For AlCoNi (P3m1), we look for the biaxial strain in the (10-10) plane that gives a density of 6.77 g/cm³ within 0.01 g/cm³. Each run is a calculation with MACE-MPA-0 in MACE 0.3.16. Each run must use one of the following settings: -2.25, -1.5, -0.75 and 0 %.

At -1.5 %, the calculation yields 6.82 g/cm³.

It is known that stretching a crystal usually lowers its density. With the present value too high, the search therefore continues with 0 %, and the result is 6.72 g/cm³.

A linear estimate from the last two runs places the target near -0.75 %. We therefore run at -0.75 %, the closest setting available, and obtain 6.77 g/cm³.

This result lies within the tolerance of the target, and the search ends here.